We seek, among 12 crystals of space group P2/m, a crystal whose longitudinal speed of sound equals 5.832 km/s to within 0.100 km/s, calculating the longitudinal speed of sound of each candidate in turn with MACE using MACE-MPA-0.

For each of the candidates, the mean nearest-neighbour distance has already been calculated in earlier work, and these values are collected in the table below.

| candidate | mean nearest-neighbour distance (Å) |
|---|---|
| Zr4Hf4SiCN6 | 2.2883 |
| Ni7Pd | 2.4879 |
| In2NiAg | 2.6974 |
| TiTaNb2C4 | 2.2126 |
| Al5Co | 2.6110 |
| NiMo3 | 2.6316 |
| LiMgGa2 | 2.8307 |
| ZrHfTi2N4 | 2.1650 |
| CoRu | 2.5519 |
| HfTiTa4Nb4C10 | 2.2281 |
| Al5Ag | 2.8356 |
| CoNi3Sn4 | 2.5901 |

Earlier results for crystals of space group P2/m point to a common trend: where the mean nearest-neighbour distance is larger, the longitudinal speed of sound is mostly lower. This relation guided the choice of candidates.

Calculated first, Zr4Hf4SiCN6 has a longitudinal speed of sound of 6.223 km/s. As the result exceeds the target, the search turns to a crystal with a larger mean nearest-neighbour distance, namely Ni7Pd (2.4879 Å), and obtains 5.944 km/s. Drawing a straight line through the two most recent results places the target at a mean nearest-neighbour distance of roughly 2.5680 Å, which leads to CoRu (2.5519 Å) and a result of 6.426 km/s. That CoRu moves the result away from the target shows the limits of the rule of thumb, since the mean nearest-neighbour distance is not all that counts. As the result exceeds the target, the search turns to a crystal with a larger mean nearest-neighbour distance, namely NiMo3 (2.6316 Å), and obtains 5.859 km/s. The crystal thus satisfies the requirement, and the search concluded after four runs.